# Finding the strain along [1-100] under uniaxial stress at which HfSeS (P3m1) reaches a set volume per atom

Using PBE+D3(BJ) in GPAW 26.7.0, runs at several settings of strain along [1-100] under uniaxial stress are made until the volume per atom of HfSeS (P3m1) lies within 0.02 Å³ of 22.64 Å³. Results can be obtained for -1.5, -0.75, 0, +0.75 and +1.5 %, and for no other settings.

Starting at 0 %, the result is 22.86 Å³. Here the value is too high. It is known that stretching a crystal usually gives it more volume, so -0.75 % is chosen next. The run gives 22.75 Å³.

The straight line through the last two points meets the target near -1.50 %. Next, then, is -1.5 %, with 22.64 Å³. Here the result meets the target of 22.64 Å³ within the tolerance, and the search is finished.

Each run mentioned above appears in the following table, in the order it was made.

| strain (%) | volume per atom (Å³) |
|---|---|
| 0 | 22.86 |
| -0.75 | 22.75 |
| -1.5 | 22.64 |